Tuning the mean nearest-neighbour distance of In2TeC (R3m) through the biaxial strain in the (0001) plane

Question: at which biaxial strain in the (0001) plane does the mean nearest-neighbour distance of In2TeC (R3m) reach 2.3550 Å, within 0.0010 Å? Calculations with PBEsol in VASP answer it. The only available settings are -2, -1, 0, +1 and +2 %.

The search starts at 0 %, which gives 2.3617 Å. Because stretching a crystal usually moves its atoms apart, a value that is too high points to -1 % as the next setting. It gives 2.3543 Å. This meets the target of 2.3550 Å within tolerance, and no further runs are needed.